To find the strain along [001] under uniaxial stress that gives LaGaO3 (Imma) a uniaxial stress of -2.0 GPa within 0.4 GPa, I ran MACE-MPA-0+D3(BJ) calculations in MACE. Settings other than -1.5, -0.75, +0.75 and +1.5 % cannot be run.

I started at +0.75 %, which gives 2.0 GPa.

The value so far is too high. Since more stretching needs more tensile stress, the next run was -0.75 %, which gave -2.0 GPa. That is close enough to -2.0 GPa, so no further runs are needed.